## Finding the biaxial strain in the (001) plane that gives Ta2O5 (Pmmn) a target band gap

Question: at which biaxial strain in the (001) plane does the band gap of Ta2O5 (Pmmn) reach 2.008 eV, within 0.010 eV? Calculations with LDA in Quantum ESPRESSO 7.5 answer it. All crystal structures had been relaxed with another method, r2SCAN, before these runs. Settings are limited to 0, +1.5, +3 and +4.5 %.

A first run at +1.5 % yields 2.077 eV. Too high. One run gives no direction, so the second is at +3 %, giving 2.045 eV. Drawing a straight line through the last two results puts the target near +4.7 %. The closest available setting is +4.5 %, which gives 2.006 eV. The result is within tolerance, which ends the search after three runs.